# The volume per atom of ZrSnSe3S (P3m1) as a function of biaxial strain in the (0001) plane

The question here is which biaxial strain in the (0001) plane gives ZrSnSe3S (P3m1) a volume per atom of 24.7 Å³, within 0.1 Å³, and we settled it with rev-vdW-DF2 calculations in VASP. Calculations are available only at -2.4, -1.2, 0, +1.2 and +2.4 %, so the answer is limited to these settings.

The first run, at 0 %, gives 25.1 Å³. Given that stretching a crystal usually gives it more volume, a value that is too high points toward −2.4 %, and the run there gave 24.3 Å³. From a straight line through the two latest points, the target should lie at about −1.2 %. The closest setting, −1.2 %, gives 24.7 Å³. The target, 24.7 Å³, is thus reached within the tolerance after three runs, and the search ends.